**Locating a crystal with a specified defect formation energy among point defects in crystals that contain scandium**

The question was which of 10 point defects in crystals that contain scandium had a defect formation energy of 2.7 eV, within 0.4 eV. The defect formation energy was calculated for one candidate at a time with PBE in VASP 6.6.1.

Earlier calculations had provided the outward shift of the neighbours for every candidate. These values are given in the following table.

| candidate | crystal structure | defect | mean outward shift of neighbours (Å) |
|---|---|---|---|
| ScRuP | P-62m | P vacancy (next to 3 Ru and 6 Sc), cell of 26 atoms | 0.00 |
| YSc2GaN4 | R3m | Sc-on-Y antisite, cell of 32 atoms | -0.07 |
| Sc4Ir7Si6 | Im-3m | Ir vacancy (6-fold site), cell of 33 atoms | 0.08 |
| YSc2InN4 | Pmm2 | Y vacancy, cell of 31 atoms | 0.13 |
| ScAu3 | P6_3/mmc | Sc vacancy, cell of 23 atoms | -0.02 |
| Sc2InN3 | I4/mmm | N vacancy (next to 1 In and 5 Sc), cell of 29 atoms | 0.06 |
| ScGa3O6 | R3 | Sc-on-Ga antisite (site 3 of 3), cell of 40 atoms | 0.07 |
| Sc6AlInN8 | Pmmm | Sc vacancy (site 3 of 3), cell of 31 atoms | 0.14 |
| ScFeO3 | R3c | Sc vacancy, cell of 39 atoms | 0.14 |
| Sc2ZnS4 | spinel | Sc vacancy, cell of 27 atoms | 0.10 |

In selecting candidates, I relied on the trend found earlier for point defects in crystals that contain scandium: those with a larger outward shift of the neighbours mostly showed a higher defect formation energy.

For the first candidate, the Sc vacancy in ScFeO3, the calculation gave a defect formation energy of 9.1 eV.

To bring the value down, the search moved to a smaller outward shift of the neighbours: the N vacancy in Sc2InN3, with 0.06 Å, gave 2.8 eV.

It was thus the crystal the search had aimed at, and no further candidates were examined.